## Finding the biaxial strain in the (0001) plane that gives Mg5Zn3O8 (R3m) a set density

Question: at which biaxial strain in the (0001) plane does the density of Mg5Zn3O8 (R3m) reach 4.87 g/cm³, within 0.01 g/cm³? Answered with rigid-ion Morse calculations in LAMMPS 22 Jul 2025. Only the settings -1, -0.5, 0, +0.5 and +1 % are open for runs.

Run 1 at -1 % yields 4.99 g/cm³. So far the result is too high. Because stretching a crystal usually lowers its density, the search moves to 0 %. The result there is 4.91 g/cm³. The last two points put the target near +0.50 % on a straight line. Run at +0.5 %, the nearest available, gives 4.87 g/cm³. That is near enough to 4.87 g/cm³, so the search ends after three runs.